This work finds, by SevenNet-0 calculations with SevenNet 0.13.0, the share of La replaced by Y for which the density of La3NbO7 (Cmcm) equals 5.9 g/cm³ to within 0.1 g/cm³. We considered exclusively the values 0, 33.3, 66.7, 83.3 and 100 %.

A first calculation at 0 % returns 6.2 g/cm³. An initial calculation at the limit of the range gave a value above the target. Only settings in one direction are therefore left, and 33.3 % follows with 5.9 g/cm³. This value is within the tolerance, and the search stops here after two runs.